# Search over biaxial strain in its plane for the target minimum direct gap of InClO (single layer)

The goal is the biaxial strain in its plane that brings the minimum direct gap of InClO (single layer) to 2.472 eV, with a tolerance of 0.008 eV. The runs use optB88-vdW in SIESTA. Only the settings -1.2, 0, +1.2 and +2.4 % are available for runs.

The search begins at 0 %, with a result of 2.590 eV. Too high, and with only one run the right direction is unclear, so we probe +2.4 %, which returns 2.475 eV. This value falls within the tolerance, and the search concludes.